Among 13 crystals of space group P3m1 that contain tin, one with a bulk modulus within 6 GPa of 66 GPa is sought. Calculations are performed with PBE in GPAW for a single candidate at a time.

The candidates and their formation energy, as known from earlier calculations, are given in the table below.

| candidate | formation energy (eV/atom) |
|---|---|
| SiSnC2 | 0.42 |
| Si3Sn | 0.15 |
| GeSn | 0.08 |
| Si3Ge2Sn | 0.10 |
| InAgSn | 0.05 |
| SnPb2SeS2 | -0.50 |
| MgSnN2 | -0.22 |
| Si3SnC4 | 0.13 |
| Si4SnC5 | 0.06 |
| Si5Sn | 0.11 |
| Si2SnC3 | 0.23 |
| ZnSnAs2 | -0.14 |
| K2Sn2SbAs | -0.36 |

Since earlier results for crystals of space group P3m1 that contain tin show a higher bulk modulus mostly where the formation energy is higher, the candidates are chosen with this in view.

1. The first calculation, for ZnSnAs2, gives 50 GPa.
2. The value is below the target. A higher formation energy is therefore sought, and InAgSn (0.05 eV/atom) is calculated next, giving 48 GPa.
3. For InAgSn the result departs from the target rather than approaching it. The formation energy therefore cannot be the sole guide, and further candidates are examined. As the result falls short of the target, the next candidate should have a higher formation energy. Si5Sn, at 0.11 eV/atom, is chosen and yields 75 GPa.
4. According to a linear estimate based on the last two results, the target corresponds to a formation energy of about 0.09 eV/atom. GeSn, at 0.08 eV/atom, is the closest candidate remaining and gives 45 GPa.
5. Since the result is too low, the search moves to a higher formation energy. The candidate Si3Ge2Sn, whose formation energy is 0.10 eV/atom, gives 65 GPa.

Accordingly, this is the crystal sought, and the search is concluded.